## Which of the single layers that contain arsenic has the wanted ionisation energy?

This example searches 9 single layers that contain arsenic for an ionisation energy of 5.470 eV, within 0.030 eV. Using CP2K with LDA, we calculate the candidates one by one.

For each candidate, the band gap is known from earlier calculations:

| candidate | band gap (eV) |
|---|---|
| As2Te2S | 0.991 |
| Ga3As2N | 0.188 |
| BiAs3Te4Se2 | 0.671 |
| BAs | 0.740 |
| GeAsSe | 1.974 |
| AsP | 0.436 |
| SiAs | 1.711 |
| AlBAs2 | 1.537 |
| SbAsTe2Se | 0.338 |

For single layers that contain arsenic, a larger band gap has mostly gone together with a higher ionisation energy in earlier results. We use this to decide which candidate to try. The search starts with SbAsTe2Se, which gives 4.701 eV. That is too low, so the next candidate should have a larger band gap: SiAs, at 1.711 eV. It gives 5.464 eV. That is close enough to 5.470 eV, and the search ends with this crystal.